Tuning the transverse strain of Ga4InSbP4 (R3m) by strain along [0001] under uniaxial stress

Ga4InSbP4 (R3m), transverse strain. Want -0.091 %, within 0.020 %. Will scan strain along [0001] under uniaxial stress. PBEsol calculations in VASP. The available settings are -1, -0.5, +0.5 and +1 %. Nothing in between can be run.

Started at -1 %. Result: 0.211 %.
Value too high at this point. A crystal that is stretched in one direction usually shrinks across it, so we try +0.5 % next. The run gives -0.083 %.
Close enough to -0.091 %. Search done after two runs.